Using PBEsol in Quantum ESPRESSO, runs at several settings of biaxial strain in the (010) plane are made until the in-plane stress of Ni2Pd (C2/c) lies within 0.60 GPa of 3.45 GPa. Only the following settings are available: -1.6, -0.8, +0.8 and +1.6 %.

Run one is made at +1.6 % and gives 5.95 GPa.

Here the value is too high. It is known that more stretching needs more tensile stress, so -0.8 % is chosen next. The run gives -3.10 GPa.

A straight line through the last two runs reaches the target at about +0.94 %. The nearest available setting is +0.8 %, which gives 3.14 GPa.

Since this lies within the tolerance of the target value, no further runs are needed.